Goal: a phonon-limited electron mobility at 300 K along the stress of 55 cm²/(V s) ± 2 cm²/(V s) for ScAl2N3 (P3m1), by varying the strain along [0001] under uniaxial stress. Calculations: PBEsol, Quantum ESPRESSO. For the mobility, the bands were fitted to HSE06 in VASP, and the electron–phonon couplings come from a GGA in Quantum ESPRESSO. The calculations can be run at 0, +1, +2 and +3 % and at no other setting.

The run at 0 % comes out at 88 cm²/(V s).

Since the first run, at an end setting, already gave a value that is too high, only one side is left. Next: +2 %, giving 65 cm²/(V s).

The last two runs, joined by a straight line, point to about +2.9 %. At +3 %, the closest available, the result is 54 cm²/(V s).

The target of 55 cm²/(V s) is met within the tolerance, and the search stops here.